Target: a volume per atom of 13.2 Å³, within 0.4 Å³, among 14 crystals of space group Cmmm. Candidates are calculated sequentially with PBEsol in Quantum ESPRESSO.

For all candidates, the mean atomic mass is available in advance:

```
candidate	mean atomic mass (u)
LaAl2Ni	62.9
WSi	106.0
MgCd3S4	61.2
MgHg3O4	86.3
Ta3NbC4	85.5
LaGa2Ni	84.3
Ca3MgO4	26.1
InAlN2	42.5
ScZrCo4Si4	48.4
LaIn2Ni	106.8
W2MoO9	50.6
SiGe2SnO8	35.0
TiCO4	20.6
CrNF	28.3
```

Among crystals of space group Cmmm, a higher mean atomic mass has mostly gone with a larger volume per atom in earlier results. The search uses this to decide which candidate to try.

First, LaAl2Ni is calculated, giving 19.8 Å³. Since the value is too high, TiCO4 is tried next because of its lower mean atomic mass of 20.6 u. Its result is 8.1 Å³. From the last two results, a linear estimate places the target at about 39.0 u in mean atomic mass. Among those left, InAlN2 is nearest, with 42.5 u, and returns 10.5 Å³. Drawing a straight line through the two most recent results points to a mean atomic mass near 67.1 u. We therefore try MgCd3S4 (61.2 u) and obtain 19.2 Å³. A linear estimate from the last two results suggests a mean atomic mass of roughly 48.3 u. The nearest remaining candidate is ScZrCo4Si4, at 48.4 u, which yields 13.2 Å³. This is the crystal the search was looking for, so it ends here.